Which of 12 films that contain silver reaches an electron affinity of 3.8 eV, within 0.1 eV? r2SCAN calculations in VASP 6.6.1 test one candidate at a time.

The mean nearest-neighbour distance of every candidate is known from earlier calculations and listed below.

```
candidate	crystal structure	film	mean nearest-neighbour distance (Å)
Ag2SO4(010)	Fddd	8.5 Å	1.73
Zn2AgBO4(100)	I-42m	9.5 Å	1.70
SrAgAs(11-20)	P6_3/mmc	4.4 Å	2.76
GaAgO2(11-20)	R-3m	7.5 Å	1.95
AlAgO2(010)	Pna2_1	6.9 Å	1.85
GaAgSe2(110)	I-42d	8.4 Å	2.43
Ag3PS4(100)	Pmn2_1	11.3 Å	2.21
SrAgSF(100)	P4/nmm	6.1 Å	2.45
Ag4WO4(110)	I4/mmm	9.9 Å	2.09
InAgSe2(110)	I-42d	6.4 Å	2.56
CaAgAs(11-20)	P6_3/mmc	6.6 Å	2.70
AgPbAsS3(001)	P2_1/c	10.8 Å	2.40
```

Since a larger mean nearest-neighbour distance has mostly meant a smaller electron affinity for films that contain silver in earlier results, the next candidate is picked by its mean nearest-neighbour distance.

First candidate: SrAgAs(11-20), with an electron affinity of 3.0 eV.

To go up, the next choice is AgPbAsS3(001), whose mean nearest-neighbour distance of 2.40 Å is smaller. It gives 3.7 eV.

With 3.7 eV, AgPbAsS3(001) meets the target of 3.8 eV after two runs.